# Crystals that contain niobium: locating a crystal with a prescribed density of states near the Fermi level

Among 11 crystals that contain niobium, the aim was to find one with a density of states near the Fermi level of 0.41 states/eV per atom within 0.02 states/eV per atom. The density of states near the Fermi level was calculated for one candidate at a time with HISS in the unnamed plane-wave code. All crystal structures had been relaxed with r2SCAN before these calculations.

The following table gives the mean atomic mass of each candidate, which was available beforehand.

```
candidate   structure  mean atomic mass (u)
Ta2NbWSi4        Pmm2                 93.87
TaNb4CN4         P3m1                 62.06
Nb6AlSnC2       Fm-3m                 72.72
NbV2WSi4         Pmm2                 61.37
ZrNb3Al2C2       P3m1                 55.99
Nb8Au          I4/mmm                104.47
NbIr           P4/mmm                142.56
NbW2Si6          Fmmm                 69.90
Nb3W5           Im-3m                149.74
Ti3NbN4          Pmmm                 36.57
Nb4Sn3         I4/mmm                103.96
```

Among crystals that contain niobium, earlier results showed that the density of states near the Fermi level was mostly higher where the mean atomic mass was higher, and candidates were chosen accordingly. The first candidate was NbIr, for which the density of states near the Fermi level came out as 0.64 states/eV per atom. Since the value exceeded the target, the next candidate had a lower mean atomic mass. This was Nb4Sn3 (103.96 u), which gave 0.42 states/eV per atom. This matched the target of 0.41 states/eV per atom within the tolerance, so this crystal was the one being looked for.